At which pressure does the volume per atom of WCS (C2/m) reach 11.64 Å³, within 0.02 Å³? We answer this with r2SCAN calculations in VASP 6.6.1. The choice is restricted to the settings 0, 2.5, 5, 7.5 and 10 GPa, since runs are possible at these values only.

A first calculation at 0 GPa yields 11.88 Å³. It is well established that pressure lowers the volume per atom. With the current value too high, the sensible next choice is 5 GPa, and it yields 11.64 Å³. This is close enough to the target of 11.64 Å³, within the tolerance, and the search ends after two runs.